The goal is a density of states near the Fermi level of 0.518 states/eV per atom, within 0.005 states/eV per atom, for TiMoS4 (P2/m), and the setting we vary is the biaxial strain in the (001) plane. All runs use LDA in CP2K 2026.2. Runs are only possible at the following settings: 0, +1, +2 and +3 %.

Starting from +1 %, the result is 0.545 states/eV per atom. That is above the target. To see which way the value moves, we also ran at +3 % and obtained 0.615 states/eV per atom. A linear estimate based on the last two runs suggests about +0.2 %, so the next run is at 0 %, which comes out at 0.517 states/eV per atom. With that, the result sits within the tolerance of the target, and the search closes after three runs.